This search looks for a crystal with a band gap of 6.382 eV, within 0.100 eV, among 10 crystals that contain barium. Each candidate is calculated separately with PBE+D3(BJ) as implemented in SIESTA 5.4.2.

Earlier calculations give the following values of formation energy for the candidates.

| candidate | structure | formation energy (eV/atom) |
|---|---|---|
| Ba2NaClO6 | Fm-3m | -1.559 |
| Ba2LaSbO6 | C2/m | -2.694 |
| BaSr2Sn3O9 | P-3m1 | -2.265 |
| Ba2AgSb | Heusler | -0.803 |
| KBaNaSnO4 | P-1 | -1.929 |
| Ba2NaLiP2 | P-62m | -0.970 |
| Ba2NaLiAs2 | P-62m | -1.037 |
| BaLiP | P-62m | -0.989 |
| KBa2Na3Sn2O8 | P1 | -1.935 |
| BaCaF4 | R-3m | -4.053 |

The selection relies on a trend seen in earlier results for crystals that contain barium: a higher formation energy mostly accompanies a smaller band gap.

The first candidate is Ba2NaLiAs2, with a calculated band gap of 0.754 eV. This is below the target, so a crystal with a lower formation energy is taken next: BaCaF4, with a formation energy of -4.053 eV/atom. It gives 6.440 eV. This meets the target within the tolerance, and the crystal sought is thus identified.